Using CHGNet 0.3.0 in the chgnet package, we search for the pressure at which the density of CaHf2W2S6 (P4/mmm) equals 8.596 g/cm³, give or take 0.050 g/cm³. Since calculations could be done at 0, 5, 10 and 15 GPa only, the question must be answered among these values.

The search opens with a run at 0 GPa, which gives 7.536 g/cm³. With the value too low, the relevant fact is that pressure raises the density. Accordingly the next run uses 5 GPa, giving 7.955 g/cm³.

Moving in the same direction again, to 15 GPa, gives 8.586 g/cm³. We have thus reached 8.596 g/cm³ within the tolerance, and the search finishes here.